Crystals that contain indium screened for a given band gap

The question was which of 11 crystals that contain indium would give a band gap of 0.45 eV, with a tolerance of 0.07 eV. Candidates were calculated one after the other with rSCAN in VASP. The geometries came from an earlier relaxation with r2SCAN. The table below gives the mean atomic mass of every candidate, which was known beforehand.

```
candidate   structure  mean atomic mass (u)
AlGaIn6Se8       Amm2                 88.59
In4Cu5Sn           Cm                 89.57
Al2In2BP5          Cm                 44.93
InGe2SbTe5         Cm                113.32
ScAl2InO6          R3                 30.97
AlGaIn6S8        Amm2                 65.13
AlInAsN           R3m                 57.68
AlGaIn6P8        Amm2                 64.59
YSc4InN6         Amm2                 38.97
Ga5InN6            Cm                 45.62
AlGaInAs3          Pm                 72.72
```

We used a trend seen in earlier results for crystals that contain indium: a higher mean atomic mass mostly went with a smaller band gap.

AlGaInAs3 was taken first, and its band gap came out at 0.91 eV. Because the last result was too high, AlGaIn6Se8, with a higher mean atomic mass of 88.59 u, was calculated next and gave 0.62 eV. A linear estimate from the last two results placed the target near a mean atomic mass of 97.89 u. The closest remaining candidate was In4Cu5Sn (89.57 u), which gave 0.00 eV. The search ended without a match. From the results so far and the rule that guided the search, the wanted crystal was expected to have a mean atomic mass between 88.59 u and 89.57 u, but none of the untried candidates fell in that range. The closest result was that of AlGaIn6Se8, at 0.62 eV.